This search determines the strain along [001] under uniaxial stress that brings the minimum direct gap of Rb2Mg2BiSb (P4mm) to 0.716 eV, within 0.008 eV. Calculations use PBE and are performed in Quantum ESPRESSO 7.5. Runs are available only at the following settings: -2, -1, 0, +1 and +2 %.

The initial calculation at −2 % yields 0.782 eV. The initial run, at the outermost available setting, gave a value that is too high. One side of the range is left. 0 % is tried next and yields 0.701 eV. A setting between −2 % and 0 % is required, so the next run is at −1 %. The value obtained is 0.742 eV. No available setting meets the tolerance. The target of 0.716 eV falls between the results for −1 % and 0 %, which are adjacent settings. Closest result: 0.701 eV, with 0 %. A straight line between the two results gives the target at approximately −0.4 %.